Which biaxial strain in the (010) plane gives BN (Fmm2) an in-plane stress of 13.8 GPa, to within 3.0 GPa? Calculations with rev-vdW-DF2 in VASP are used to find out. Consider only -3, -1.5, +1.5 and +3 %, since runs at any other setting are not possible here.

We begin at -1.5 % and obtain -17.4 GPa. The current result is too low. It is known that more stretching needs more tensile stress. The search therefore moves to +1.5 %, which gives 15.0 GPa. This meets the target of 13.8 GPa within the tolerance. The search ends after two runs.